At which share of Si replaced by Ge does the effective electron mass of NaGaSi2O6 (C2/c) reach 0.348 mₑ, within 0.005 mₑ? Calculations with PBEsol in Quantum ESPRESSO 7.5 are used to answer this question. Within this study, a crystal can be computed at 0, 25, 50, 75 and 100 % only.

A first calculation at 100 % yields 0.321 mₑ. With the extreme setting of the first run giving too low a result, every remaining candidate lay on a single side of it. Of these, 75 % was tried next, and the calculation returned 0.350 mₑ. That is close enough to the target of 0.348 mₑ, so the search stops after two runs.